# Progress report: searching crystals of space group P-43m for a given effective electron mass

My aim is a crystal among 12 crystals of space group P-43m with an effective electron mass of 0.288 mₑ, give or take 0.020 mₑ. I run r2SCAN calculations in VASP for one candidate after another.

For each candidate, the minimum direct gap from earlier calculations is listed below.

```
candidate	minimum direct gap (eV)
VCu3Se4	1.346
Na3LiBr4	4.959
Y2Mg3Sb4	1.755
Ga4As3P	1.249
Al4As3P	1.693
Cu4I3Cl	1.356
In4SbP3	0.338
Na3LiCl4	5.718
Cu3AgBr4	0.812
Na3LiI4	4.505
ScB3N4	3.960
Zn4TeSe3	1.575
```

For crystals of space group P-43m, the effective electron mass is mostly larger where the minimum direct gap is larger, according to earlier results. This guided my choice.

I started with Cu3AgBr4. Its effective electron mass comes out as 0.190 mₑ. The value is below the target. I therefore chose Ga4As3P, with its larger minimum direct gap of 1.249 eV, and got 0.070 mₑ. For Ga4As3P the value moved the wrong way, contrary to what the rule of thumb suggests. So the minimum direct gap does not decide everything, and I carry on. Since the result is too low, I moved to Y2Mg3Sb4, whose minimum direct gap is larger at 1.755 eV. The result is 0.424 mₑ. A straight line through the last two results puts the target at a minimum direct gap of about 1.561 eV. Of the remaining candidates, Zn4TeSe3 comes nearest (1.575 eV), and it gives 0.126 mₑ. Since the result is too low, I moved to Al4As3P, whose minimum direct gap is larger at 1.693 eV. The result is 0.302 mₑ. This is the crystal I was looking for, so the search ends after five runs.